My aim was a crystal with an estimated Vickers hardness of 4.39 GPa, within 0.10 GPa, chosen from 13 crystals that contain indium. I calculated each candidate's estimated Vickers hardness in turn with r2SCAN in VASP. I started from earlier calculations, which provide the bulk modulus of every candidate, as listed below.

| candidate | structure | bulk modulus (GPa) |
|---|---|---|
| InAlSb2 | I-42d | 50.13 |
| AlGaIn2P4 | Pm | 77.36 |
| Al2InP3 | P3m1 | 82.70 |
| In6AsN5 | P31m | 118.42 |
| AlIn2Si3C3N3 | P31m | 189.61 |
| AlGaInAs3 | P3m1 | 66.95 |
| AlIn2Sb3 | C222_1 | 47.50 |
| AlInAs2 | P3m1 | 65.91 |
| GaIn2Sb2P | I-4m2 | 54.06 |
| In4As3N | P-43m | 69.92 |
| In3Sb2As | Imm2 | 50.22 |
| AlInSbP | P3m1 | 60.98 |
| GaIn2AsP2 | I-4m2 | 69.60 |

In earlier results for crystals that contain indium, a higher bulk modulus is mostly paired with a higher estimated Vickers hardness. I used that pattern to decide which candidate to try.

First up is AlGaInAs3, with an estimated Vickers hardness of 5.85 GPa. Since the value is too high, I chose GaIn2Sb2P, with a bulk modulus of 54.06 GPa, which is lower. The result is 4.47 GPa. That value is what I was looking for, so the search ends with this crystal.